**Screening of crystals of space group P3m1 that contain selenium for minimum direct gap**

Among 11 crystals of space group P3m1 that contain selenium, a crystal is sought whose minimum direct gap equals 2.696 eV, within 0.070 eV. Each candidate is calculated in turn with GLLB-SC in GPAW 26.7.0. Before these calculations, all structures had been relaxed using PBEsol.

Each candidate's mean atomic mass, known beforehand, is given in the following table.

```
candidate     mean atomic mass (u)
Mg2Zn2Se3S                   56.04
Zn2Pb2Te2SeS                113.92
MgZnTeSe                     74.06
MgCdSe2                      73.66
Sr3GeSe                      82.89
ZnCdSe2                      83.93
Cd4Pb2SeS5                   91.94
MgCdTeSe                     85.82
Zn2CdTe2Se                   96.22
Cd4Pb2Te3Se3                123.65
MgCd3Te2Se2                  96.83
```

Among crystals of space group P3m1 that contain selenium, a higher mean atomic mass has mostly gone with a smaller minimum direct gap in earlier results. The choice of candidate follows this.

As a starting point, Mg2Zn2Se3S is calculated, giving a minimum direct gap of 3.273 eV. This is too high, so a crystal with a higher mean atomic mass comes next: MgCdSe2, whose mean atomic mass is 73.66 u. It gives 2.697 eV. In total two runs were needed to find the crystal that was looked for.